**Finding the biaxial strain in its plane that gives GeSeS (single layer) a chosen mean nearest-neighbour distance**

Using RPBE+D3 in VASP, we look for the biaxial strain in its plane that gives GeSeS (single layer) a mean nearest-neighbour distance of 2.515 Å, within 0.002 Å. We are restricted to the settings -1.6, -0.8, 0, +0.8 and +1.6 %, since these are the only ones for which calculations can be run.

At -0.8 %, the starting point, the result is 2.495 Å.

It helps here to recall that stretching a crystal usually moves its atoms apart. The value obtained so far is too low, so the next run uses +0.8 %, on the side this indicates, and yields 2.514 Å.

The target of 2.515 Å is thus met within the tolerance, and the search ends.